This search looks for the biaxial strain in the (0001) plane at which AlBN2 (P3m1) has a minimum direct gap of 4.534 eV, within 0.040 eV. Each run uses PBEsol in FLEUR. Runs are available only at 0, +1.5, +3 and +4.5 %.

The search starts at 0 %. The result is 5.007 eV. The starting setting was the most extreme one available. Its value exceeded the target. Settings on the far side do not exist, so the search moved the other way. With +1.5 %, the value is 4.818 eV.

The value moved toward the target but fell short. So the next run goes further, to +4.5 %. It gives 4.259 eV. A straight line through the last two results meets the target near +3.0 %. The run at +3 % gives 4.557 eV. This value lies close enough to the target of 4.534 eV. The search is complete.